Searching films that contain beryllium for a wanted ionisation energy

Which of 9 films that contain beryllium has an ionisation energy of 6.267 eV, within 0.050 eV? We calculate the ionisation energy for one candidate at a time. Each run uses LDA in GPAW 26.7.0. The crystal structures were relaxed beforehand with PBE.

The band gap of each candidate was calculated earlier. The next table gives these values.

```
candidate         crystal structure                     film  band gap (eV)
BeCdHgTe3(11-20)               P3m1                    8.9 Å            1.2
ZnBe3O4(010)                   Amm2                    6.8 Å            0.4
ZnBeO2(11-20)                  P3m1                    8.9 Å            2.3
ZnBe3TeSe2S(010)                 Cm                    7.6 Å            2.0
BeGeAsP(11-20)                  R3m                    3.8 Å            1.1
Be3Se2O(11-20)                    –   11 Å, O at the surface            3.1
Be3Se2S(11-20)                    –   11 Å, S at the surface            4.3
BeO(100)                   P4_2/mnm                    7.0 Å            6.6
BeSe(11-20)                       –  11 Å, Se at the surface            4.2
```

Among films that contain beryllium, a larger band gap mostly goes with a higher ionisation energy. This is known from earlier results. It guides the choice of candidates.

The first candidate is BeGeAsP(11-20). Its ionisation energy comes out as 5.770 eV. The last result is too low. We therefore try ZnBeO2(11-20), whose band gap of 2.3 eV is larger. This gives 6.337 eV. A linear estimate from the last two results points to a band gap near 2.2 eV. The closest remaining candidate is ZnBe3TeSe2S(010) (2.0 eV). The result is 6.284 eV. The tolerance is met. We have found the crystal we were looking for.